Goal for BiSbO4 (P2_1/c): find the biaxial strain in the (001) plane at which its volume per atom reaches 14.644 Å³, within 0.030 Å³. We calculate this with PBEsol in VASP. The available settings are limited to -4.5, -3, -1.5 and 0 %, and the answer must be sought among these.

Run 1 at 0 % gives 14.762 Å³.

The value so far is too high. Since stretching a crystal usually gives it more volume, the next run uses -1.5 %, which gives 14.624 Å³.

This falls within the tolerance of the target, and the search ends after two runs.

By interpolation between runs, 14.644 Å³ exactly would sit at about -1.28 %.